The aim is to find, among 11 crystals that contain gallium, one with an effective electron mass of 0.08 mₑ, within 0.01 mₑ. Candidates are calculated one after the other with rSCAN in GPAW.

Earlier calculations give the band gap of each candidate:

| candidate | structure | band gap (eV) |
|---|---|---|
| ZnAlGaSiAs4 | I-4 | 1.6 |
| Ga2AsP | R3m | 1.4 |
| AlGa2As3 | I-4m2 | 1.4 |
| GaAuS2 | I-42d | 0.3 |
| YGaO3 | P6_3/mmc | 3.1 |
| GaB5As6 | Pmm2 | 0.6 |
| Ga5InAs6 | P3m1 | 0.4 |
| AlGa2BN4 | Pm | 2.9 |
| YGaN2 | P-4m2 | 0.8 |
| AlGa3P4 | P3m1 | 1.8 |
| GaAlN2 | P-6m2 | 2.3 |

Among crystals that contain gallium, a larger band gap has mostly gone with a larger effective electron mass in earlier results. The search uses this as a guide.

The search starts with ZnAlGaSiAs4, which gives 0.35 mₑ. Above target, so the next candidate is GaAuS2, with a smaller band gap of 0.3 eV. It gives 0.08 mₑ. This matches 0.08 mₑ within the tolerance. The search ends here.